### Required pressure for a given density of Mg (hcp)

Goal: find the pressure that brings the density of Mg (hcp) to 1.865 g/cm³ within 0.010 g/cm³, using MEAM calculations in LAMMPS. I can run the calculation at 0, 1.5, 3 and 6 GPa and at no other setting.

At 0 GPa the result is 1.742 g/cm³.

Status: the value is too low. From physics, pressure raises the density. I therefore ran 3 GPa next, which returned 1.866 g/cm³.

That meets the target within tolerance. I ended the search after two runs.

If I interpolate between the runs, 1.865 g/cm³ itself would fall at about 2.98 GPa.